**Screening crystals that contain selenium by Debye temperature**

Goal of this workflow: among 11 crystals that contain selenium, find one whose Debye temperature is within 6.00 K of 273.75 K. The candidates are calculated one at a time in VASP at the SOGGA level. Earlier calculations give the volume per atom of all candidates, collected in the following table.

```
candidate	volume per atom (Å³)
In4SeC2S (I-4)	20.87
MgZn2SeS2 (I-4m2)	21.17
MnSe (NiAs type)	16.87
GaAgSe2 (I-42d)	23.99
HgSe (wurtzite)	28.66
NaGa2AgSe4 (I-4)	25.05
Mg2GaAgSe4 (I-42m)	24.97
HfSe (NiAs type)	18.42
Mg3BeSe4 (P-43m)	23.42
CaMgGaAgSe4 (I-4)	26.83
InAgSe2 (I-42d)	26.98
```

Previous results for crystals that contain selenium show Debye temperature mostly decreasing as volume per atom increases, so the candidates are chosen with that in mind.

First up is Mg2GaAgSe4. The calculation gives a Debye temperature of 213.02 K.

That is too low, so we move to a crystal with a smaller volume per atom: MgZn2SeS2, at 21.17 Å³. It gives 307.62 K.

A linear estimate from the last two results points to a volume per atom of roughly 22.53 Å³. We take Mg3BeSe4, at 23.42 Å³ the nearest one left, and obtain 273.24 K.

The result lies within the tolerance, which makes this crystal the answer.